We want to find the biaxial strain in the (100) plane at which Ba2ZrTiO6 (Amm2) attains a band gap of 2.97 eV, to within 0.01 eV. This is done with a series of calculations using RPBE in VASP 6.6.1. The structures used here were not relaxed with the same method but had been relaxed beforehand with PBE. In answering it, we can draw only on calculations at -2, -1, 0, +1 and +2 %, the settings at which runs are possible.

The search opens with a run at +1 %, and the result is 2.90 eV. So far the value is below the target. To learn which way to go, we make a second run at +2 %, and it returns 2.97 eV. The result is close enough to the target value of 2.97 eV to fall within the tolerance, and the search is complete after two runs.